Our question concerns Mg2SiGeO6 (Cc): for which strain along [001] under uniaxial stress is its minimum direct gap equal to 3.489 eV, within a tolerance of 0.006 eV? We answer it by calculation, using GPAW with local orbitals with LDA. Before these calculations were made, the structures were relaxed with r2SCAN. The available settings are limited to -2.4, -1.2, 0, +1.2 and +2.4 %, and the answer must be sought among these.

To begin with, we try 0 %, and the result is 3.463 eV. Because the value is too low and one run gives no sense of direction, we make a second run, at +1.2 %. This gives 3.430 eV. Assuming a straight line through the two most recent points, we expect the target at about -0.9 %. The run at -1.2 %, the nearest available setting, gives 3.491 eV. The value agrees with the target of 3.489 eV within the tolerance, which concludes the search after three runs.